One candidate at a time, r2SCAN calculations in VASP give the density of states near the Fermi level of 13 films with (110) faces that contain carbon, with the aim of reaching 0.277 states/eV per atom within 0.010 states/eV per atom. The following table lists the mean nearest-neighbour distance of each candidate, taken from earlier calculations.

| candidate | crystal structure | film | mean nearest-neighbour distance (Å) |
|---|---|---|---|
| HfNbC2(110) | P4/mmm | 6.8 Å | 2.22 |
| TaC(110) | zinc blende | 10.2 Å | 2.04 |
| TiVCN(110) | P4/mmm | 10.4 Å | 2.03 |
| ZrTi2CN2(110) | I4mm | 6.6 Å | 2.10 |
| HfTiNbC3(110) | I4mm | 4.5 Å | 2.15 |
| Ge3C2(110) | Imm2 | 4.9 Å | 1.99 |
| LaC2(110) | I4/mmm | 11.0 Å | 1.74 |
| HfTiCN(110) | P4/mmm | 11.0 Å | 2.14 |
| TiNbC2(110) | P4/mmm | 8.8 Å | 2.13 |
| Nb2Cr2CN(110) | P4mm | 4.3 Å | 2.06 |
| ZrHf2CN2(110) | I4mm | 9.1 Å | 2.19 |
| W6C5(110) | C2/m | 13.1 Å | 2.07 |
| TaNb2CN2(110) | I4mm | 4.4 Å | 2.14 |

Since earlier results for films with (110) faces that contain carbon show that those with a larger mean nearest-neighbour distance mostly have a lower density of states near the Fermi level, the mean nearest-neighbour distance of each candidate offered a guide to where its density of states near the Fermi level would lie. The first result is that of TaNb2CN2(110): 0.471 states/eV per atom. With the value too high, a candidate with a larger mean nearest-neighbour distance follows. HfNbC2(110), whose mean nearest-neighbour distance is 2.22 Å, gives 0.246 states/eV per atom. A straight line through the last two results puts the target at a mean nearest-neighbour distance of about 2.21 Å. Of the candidates left, ZrHf2CN2(110) comes nearest (2.19 Å), and it gives 0.189 states/eV per atom. With ZrHf2CN2(110), the result moved in the wrong direction, so the mean nearest-neighbour distance does not fully determine the outcome. The search continues from here. With the value too low, a candidate with a smaller mean nearest-neighbour distance follows. HfTiNbC3(110), whose mean nearest-neighbour distance is 2.15 Å, gives 0.279 states/eV per atom. This is the crystal sought, since its result meets the target of 0.277 states/eV per atom.